The question for Zn (hcp) is which pressure gives a change in volume per atom of -12.08 % within 0.50 %. Runs with r2SCAN in the unnamed plane-wave code settle it. Calculations can be done at 5, 10, 15 and 20 GPa only, which sets the resolution of the answer.

The first run, at 5 GPa, gives -4.94 %.

Run one was made at the edge of the available settings. Its value was too high, which leaves settings on one side only. Setting 10 GPa comes next and gives -10.06 %.

Going further in the same direction, the run at 15 GPa gives -11.98 %.

With this, the target is met and the search is complete.